Search for the strain along [1-100] under uniaxial stress that brings the mean nearest-neighbour distance of Ga2InAs2P (P3m1) to 2.4558 Å, within 0.0008 Å, using GFN1-xTB calculations in tblite. Possible settings for the runs: -3.6, -2.4, -1.2 and 0 % only.

At 0 % the result is 2.4665 Å. As the value is too high and stretching a crystal usually moves its atoms apart, the search moves to -2.4 %. This gives 2.4560 Å. Inside the tolerance, so search finished. Total: two runs.